Which of 10 crystals that contain cadmium has an elastic constant C33 of 127 GPa, within 2 GPa? We calculate the elastic constant C33 with PBE in GPAW 26.7.0, one candidate at a time. For each candidate, the formation energy is already known from earlier calculations:

<table>
<tr><th>candidate</th><th>structure</th><th>formation energy (eV/atom)</th></tr>
<tr><td>Zn3CdS4</td><td>P3m1</td><td>-0.76</td></tr>
<tr><td>CdSe</td><td>P3_221</td><td>-0.52</td></tr>
<tr><td>Zn2CdSe2S</td><td>I-4m2</td><td>-0.69</td></tr>
<tr><td>BaCd2Sb2</td><td>P-3m1</td><td>-0.55</td></tr>
<tr><td>GaInCdSe4</td><td>I-4</td><td>-0.61</td></tr>
<tr><td>ZnCd2SeS2</td><td>P3m1</td><td>-0.65</td></tr>
<tr><td>InCd</td><td>WC type</td><td>0.04</td></tr>
<tr><td>ZnCd2Te3</td><td>I-4m2</td><td>-0.45</td></tr>
<tr><td>GaCd2CuS4</td><td>I-42m</td><td>-0.60</td></tr>
<tr><td>Cd2TeSe</td><td>P3m1</td><td>-0.53</td></tr>
</table>

Among crystals that contain cadmium, a higher formation energy mostly goes with a lower elastic constant C33, as earlier results show. The search uses this to choose its candidates. We begin with Cd2TeSe and obtain 69 GPa. The value falls short, so the search moves to a lower formation energy. Zn3CdS4, at -0.76 eV/atom, returns 126 GPa. So the search ends here, with the crystal it looks for.